Searching crystals of space group Imm2 for a target minimum optical phonon frequency

13 crystals of space group Imm2 are candidates. Target minimum optical phonon frequency: 60 cm⁻¹, within 4 cm⁻¹. Each is calculated in turn with MACE-MPA-0 in MACE 0.3.16. The table gives the bulk modulus of each candidate, taken from earlier calculations.

| candidate | bulk modulus (GPa) |
|---|---|
| CdCu3Sn2O8 | 105 |
| Al3CoNi | 124 |
| HfPtSe2S2 | 39 |
| AlGa2Sb2As | 53 |
| Al2CoRh | 196 |
| MnCrTe2 | 48 |
| FeCoNi | 172 |
| AlGa2SbAs2 | 57 |
| Al3Ga2Sb4As | 54 |
| Mg2HgSe2S | 46 |
| Mg2Zn2CdTe5 | 39 |
| HfTiNb2Si8 | 167 |
| SrZrGa2Ag2 | 64 |

The choice is guided by earlier results for crystals of space group Imm2: where the bulk modulus is higher, the minimum optical phonon frequency is mostly higher.

FeCoNi first: 145 cm⁻¹.

To bring the result down, MnCrTe2 was tried, having a lower bulk modulus of 48 GPa. It gives 58 cm⁻¹.

This crystal lies within tolerance of the target, and the search is complete.